At what thickness of a film with (11-20) faces does the band gap of GaAlAs2 (R3m) reach 0.187 eV, within 0.030 eV? We answer this with calculations using PBEsol in VASP. Only the following settings are available for runs: 6, 10, 14 and 18 Å.

At 10 Å, the starting point, the result is 0.675 eV. Too high, but a single point says nothing about the slope. We therefore run at 18 Å, which gives 0.806 eV. Since the value moved the wrong way, the next setting is 6 Å, on the other side. The result is 0.183 eV. We have reached the target of 0.187 eV within the tolerance, which ends the search.